### Screening crystals that contain yttrium by effective electron mass

The task is to find which of 16 crystals that contain yttrium has an effective electron mass of 0.36 mₑ, to within 0.02 mₑ. We work through the candidates one by one. The calculations use WC in FLEUR MaX-R8.1. The relaxation of the structures was done beforehand, with PBE.

The following table gives the band gap of every candidate, taken from earlier calculations.

| candidate | band gap (eV) |
|---|---|
| YInN2 (I4_1/amd) | 1.090 |
| BaCaYTaO6 (F-43m) | 3.352 |
| YGaN2 (I4_1/amd) | 1.577 |
| Y6ScInN8 (P2/m) | 0.459 |
| LiYF4 (R-3m) | 6.756 |
| YSc2InN4 (I-4m2) | 0.734 |
| KYF4 (R-3m) | 7.151 |
| YAlN2 (P3m1) | 1.888 |
| YAlN2 (R-3m) | 0.649 |
| YSc2InN4 (P2/m) | 0.753 |
| Y2ScGaN4 (R-3m) | 0.564 |
| YAl2GaN4 (P3m1) | 1.766 |
| YScAl2N4 (Pmm2) | 0.779 |
| LiYTe2 (R3m) | 1.498 |
| Y2ScInN4 (I4/mmm) | 0.439 |
| Cs2NaYF6 (Fm-3m) | 6.805 |

I used a trend from earlier results for crystals that contain yttrium. In these, a larger band gap mostly comes with a larger effective electron mass.

First we calculate YAlN2 (R-3m). It gives 0.32 mₑ. Since the result is too low, we look for a larger band gap. YScAl2N4 has 0.779 eV. Its result is 0.36 mₑ. That matches the target of 0.36 mₑ within the tolerance. The search ends with this crystal.